# Finding the biaxial strain in the (100) plane that gives ZrO2 (Pca2_1) a target volume per atom

The task is to find the biaxial strain in the (100) plane that puts the volume per atom of ZrO2 (Pca2_1) at 11.034 Å³, with a tolerance of 0.030 Å³. We calculate with PBE, using Quantum ESPRESSO. The available settings are -3.6, -2.4, -1.2 and 0 %. There are no runs at any other setting.

First run, at 0 %: 11.603 Å³. The value so far is too high. Since stretching a crystal usually gives it more volume, the next setting to try is -1.2 %, on the side that this points to. It gives 11.417 Å³. A linear estimate from the last two runs gives about -3.7 %. The closest available setting is -3.6 %, and it gives 11.039 Å³. This lies within the tolerance of the target, and the search is done.